Here we search 14 films with (11-20) faces for one whose ionisation energy comes to 6.03 eV within 0.09 eV. Calculations with HSEsol in VASP are run for one candidate at a time. The structures themselves come from an earlier relaxation with PBE, not from the method used for the properties. The table below lists the band gap for each candidate, taken from earlier calculations.

\begin{tabular}{lrrr}
\hline
candidate & crystal structure & film & band gap (eV) \\
\hline
CsNaF2(11-20) & R-3m & 5.7 Å & 5.599 \\
Sn2SeS(11-20) & R-3m & 8.4 Å & 1.403 \\
BaYbPBr(11-20) & R3m & 8.9 Å & 1.829 \\
Al2AsP(11-20) & R3m & 7.9 Å & 1.914 \\
MgCdSe2(11-20) & P3m1 & 8.6 Å & 2.898 \\
Cd2SeS(11-20) & P3m1 & 8.6 Å & 2.537 \\
Lu2Sc2BiSb2As(11-20) & – & 9 Å, As at the surface & 0.546 \\
ScInN2(11-20) & R-3m & 9.9 Å & 1.286 \\
AlGaSbAs(11-20) & P3m1 & 6.3 Å & 1.000 \\
InSb(11-20) & wurtzite & 7.0 Å & 1.226 \\
YScO3(11-20) & P3m1 & 7.1 Å & 4.194 \\
B2SbAs(11-20) & P3m1 & 7.1 Å & 1.424 \\
Hg2SeS(11-20) & P3m1 & 4.3 Å & 2.236 \\
BN(11-20) & wurtzite & 7.7 Å & 5.367 \\
\hline
\end{tabular}

Our choice was guided by earlier results for films with (11-20) faces, which show that those with a larger band gap mostly also have a higher ionisation energy.

1. We begin the search with CsNaF2(11-20) and obtain an ionisation energy of 6.55 eV.
2. This is too high, so we next take a crystal with a smaller band gap: BN(11-20), whose band gap is 5.367 eV. It gives 7.57 eV.
3. The result for BN(11-20) moved away from the target, against the rule of thumb. So the band gap is not all that counts, and we continue the search. Since we are above the target, we look for a smaller band gap. For MgCdSe2(11-20) it is 2.898 eV, and the result is 6.75 eV.
4. The last two results define a straight line, which meets the target at a band gap of about 0.730 eV. Of the remaining candidates, Lu2Sc2BiSb2As(11-20) with 0.546 eV is nearest to this, and it gives 4.38 eV.
5. A straight line through the last two results puts the target at a band gap of about 2.183 eV. Of the candidates left, Hg2SeS(11-20) comes nearest, with 2.236 eV, and it gives 6.24 eV.
6. A linear estimate from the last two results points to a band gap of roughly 2.045 eV. Among the crystals not yet calculated, Al2AsP(11-20) is nearest at 1.914 eV, and we obtain 6.04 eV.

That matches the target of 6.03 eV, and so this crystal is the one sought. The search took six runs in total.